The aim here is to identify, among 12 crystals that contain yttrium, a crystal whose mean nearest-neighbour distance equals 2.21 Å within 0.03 Å. Candidates are calculated one after another with PBE in Quantum ESPRESSO 7.5. Known values of the mean atomic mass for all candidates are collected in the table below.

```
candidate          mean atomic mass (u)
Y2BrClO2 (P4mm)                      54
Na2YAuBr6 (Fm-3m)                    81
YScInN3 (P3m1)                       48
KYS2 (R-3m)                          48
YSc4N5 (R-3m)                        34
Y4PClO4 (C2/m)                       49
YAg2AuCl6 (Fm-3m)                    71
YGaH2O4 (Pm)                         28
Y3InN4 (C2/m)                        55
Y2In3BP6 (Cm)                        60
Y2O3 (R-3c)                          45
YScO3 (P6_3/mmc)                     36
```

The choice is guided by a trend in earlier results for crystals that contain yttrium: those with a higher mean atomic mass mostly show a larger mean nearest-neighbour distance. The search begins with YScInN3, whose mean nearest-neighbour distance is calculated to be 2.33 Å. Being too high, this value points to a crystal with a lower mean atomic mass. Y2O3, with 45 u, is calculated next and gives 2.25 Å. The result lies above the target. A candidate with a lower mean atomic mass is therefore selected, namely YScO3, at 36 u, and its calculation yields 2.11 Å. The search concluded without a result after three runs. Taken together with the guiding criterion, the computed values indicate a mean atomic mass between 36 u and 45 u for the sought crystal, but no untried candidate lies within that range. Of the crystals studied, Y2O3 came nearest, with 2.25 Å.